Our target is a density of 5.1 g/cm³, within 0.2 g/cm³, among 11 crystals of three elements. The density is calculated one crystal at a time with PBEsol in the unnamed code.

Here are the candidates with their known mean atomic mass:

```
candidate          mean atomic mass (u)
Mg2SeS (R3m)                      39.91
RbPF6 (R-3)                       28.80
TiMoSi (Fmmm)                     57.30
CaCuN (P6_3/mmc)                  39.21
K4Br3Cl (Pm-3m)                   53.94
YNi2Si2 (I4/mmm)                  52.49
Ti4Al3Ru (Im-3m)                  46.69
Li2SO4 (Fddd)                     15.71
Pt2SiGe (Pmc2_1)                 122.72
Sc2AlSi2 (P4/mbm)                 34.61
Cr2WP3 (P-6m2)                    63.46
```

For crystals of three elements, earlier results suggest a simple rule: a higher mean atomic mass mostly means a higher density. We follow it here.

Starting with Sc2AlSi2, we get 3.4 g/cm³.

Since the result is below the target, we pick Ti4Al3Ru, with a higher mean atomic mass of 46.69 u. Result: 5.1 g/cm³.

That is within the tolerance, so the search is over.